### A search among crystals that contain potassium for a prescribed mean nearest-neighbour distance

Among 10 crystals that contain potassium, one with a mean nearest-neighbour distance within 0.04 Å of 2.52 Å is sought. Calculations are performed with PET-OMat-S in UPET for a single candidate at a time. For all candidates, the mean atomic mass is available in advance, as shown below.

```
candidate	mean atomic mass (u)
K3P (P6_3/mmc)	37.07
KZnSb (P6_3mc)	75.41
K3ScCl6 (Fm-3m)	37.50
K2AgCl3 (I4/mmm)	48.74
CsKAgSbCl6 (F-43m)	61.43
KBe2BO3F2 (R-3c)	17.10
KNiS2 (C2/c)	40.48
Cs3K2Cl5 (P4/mmm)	65.42
KLiTe (P4/nmm)	57.88
KPb2 (cubic Laves)	151.17
```

In earlier results for crystals that contain potassium, the crystals with a higher mean atomic mass mostly also have a larger mean nearest-neighbour distance. The search makes use of this.

The first candidate is KLiTe, with a calculated mean nearest-neighbour distance of 3.10 Å.

As the result exceeds the target, the next candidate should have a lower mean atomic mass. KBe2BO3F2, at 17.10 u, is chosen and yields 1.61 Å.

According to a linear estimate based on the last two results, the target corresponds to a mean atomic mass of about 42.01 u. KNiS2, at 40.48 u, is the closest candidate remaining and gives 2.44 Å.

This is too low, so a crystal with a higher mean atomic mass is taken next. The choice is K2AgCl3, with a mean atomic mass of 48.74 u, and it gives 2.83 Å.

The screening stops here without a result. Taken together, the computed values and the selection rule indicate a mean atomic mass between 40.48 u and 48.74 u for the wanted crystal, and none of the candidates still untried lies in that range. The value closest to the target of 2.52 Å was 2.44 Å, obtained for KNiS2.